Which of 13 crystals of space group P-6m2 that contain ruthenium has a mean nearest-neighbour distance of 2.3812 Å, within 0.0100 Å, is examined here with LDA in VASP, the mean nearest-neighbour distance being calculated for one candidate at a time. For all candidates the mean atomic mass is available beforehand, as given below.

```
candidate   mean atomic mass (u)
Al3Ru3W2                    94.0
Rh3Ru7                     101.6
Al2Ru3                      71.4
RhRu5                      101.4
IrRu5                      116.3
Ru3Ge2                      89.7
CoRu5                       94.0
Ru3Si2                      71.9
Ir3Ru7                     128.4
Ir3Ru3W2                   155.9
CoPdRu2Si2                  70.6
PtRu3                      124.6
MnRu3B2C2                   50.5
```

In earlier results for crystals of space group P-6m2 that contain ruthenium, crystals with a higher mean atomic mass were mostly found to have a larger mean nearest-neighbour distance, and this was taken into account in choosing the next candidate.

The search is begun with Ru3Si2, giving 2.3960 Å.

This result is too high, so a crystal with a lower mean atomic mass is taken next: CoPdRu2Si2, with a mean atomic mass of 70.6 u. It gives 2.3869 Å.

This crystal is therefore the one that was sought, and the search was concluded after two runs.